Problem: at which biaxial strain in the (001) plane does the volume per atom of WSiGeO6 (P2) reach 16.45 Å³, to within 0.04 Å³? We answer this with PBE calculations in VASP. Keep in mind that calculations are available only at -2, -1, 0, +1 and +2 %, so the answer has to be one of these settings.

The first run, at +1 %, gives 16.66 Å³. So far the result is too high. Recall that stretching a crystal usually gives it more volume. Following that, we try -1 % next and obtain 16.25 Å³.

Drawing a straight line through the last two results, we expect the target at about 0.0 %. The nearest setting we can use is 0 %, and it gives 16.46 Å³. The target is met within the tolerance, and the search is complete.